## Search over biaxial strain in the (001) plane for a chosen basal-plane product of resistivity and mean free path of RuO2 (rutile)

For RuO2 (rutile), the biaxial strain in the (001) plane giving a basal-plane product of resistivity and mean free path of 11.0 ×10⁻¹⁶ Ω m², to within 0.1 ×10⁻¹⁶ Ω m², was sought through a series of calculations with PBEsol in the unnamed plane-wave code. Only the settings -3, -1.5, 0, +1.5 and +3 % were open to calculation.

The run at +1.5 % came first and gave 11.7 ×10⁻¹⁶ Ω m². With the result too high and no direction yet known, the next run was placed at -1.5 %. It gave 12.2 ×10⁻¹⁶ Ω m². The result had moved away from the target. A run on the opposite side, at +3 %, gave 11.0 ×10⁻¹⁶ Ω m². With this value inside the tolerance, the search was complete after three runs.